We want a volume per atom of 17.28 Å³ for Al2CuSnS5 (P3m1), within 0.09 Å³. The setting to change is the pressure. All runs are rev-vdW-DF2 calculations in Quantum ESPRESSO. Only a fixed set of settings can be used. These are 0, 2, 4 and 8 GPa.

We start at 2 GPa. The result is 17.81 Å³. So far the result is too high. Because pressure lowers the volume per atom, the next setting is 4 GPa. It gives 17.33 Å³. It is within the tolerance. So two runs were enough to reach the target.